Selecting a crystal by formation energy from a set of crystals that contain barium

We want to find, among 16 crystals that contain barium, a crystal with a formation energy of -0.691 eV/atom, allowing 0.100 eV/atom either way. The formation energy is calculated one candidate after another with PBE in GPAW. From earlier calculations we have the volume per atom for each candidate. These values are shown below.

```
candidate             structure  volume per atom (Å³)
BaSrIn4Bi4                P-3m1                  38.2
Ba3SrBi2                   Immm                  45.0
BaSrHf2O6                P4/mmm                  14.7
Ba3As4P2I4                 P3m1                  39.2
Ba2AlAs                    Amm2                  34.3
BaSnO3         cubic perovskite                  14.6
Ba3CdP2O                 P4/mmm                  33.0
Ba4Zr2Hf2S11O            I4/mmm                  24.7
Ba2ZrTaO6                 Fm-3m                  14.6
Ba2O3                    I4_1md                  19.6
BaCl2                      Pnma                  30.4
BaTi2PbO6                  Amm2                  13.3
BaAl2PbO6                P4/mmm                  11.7
Ba2LaTaO6                  C2/m                  16.6
BaSr2Ti3O9                 P3m1                  12.7
Ba2CdOsO6                 Fm-3m                  14.8
```

The search is guided by a trend seen in earlier results for crystals that contain barium. In these, the ones with a larger volume per atom mostly have a higher formation energy as well.

1. We start with Ba4Zr2Hf2S11O, for which the calculation gives -1.943 eV/atom.
2. That falls short, so we pick a candidate with a larger volume per atom, namely BaSrIn4Bi4 (38.2 Å³), which yields -0.379 eV/atom.
3. A straight line through the last two results puts the target at a volume per atom of about 35.5 Å³. Of the candidates left, Ba2AlAs comes nearest with 34.3 Å³, and it gives -0.637 eV/atom.

The result meets the condition, so this is the crystal sought, found after three runs.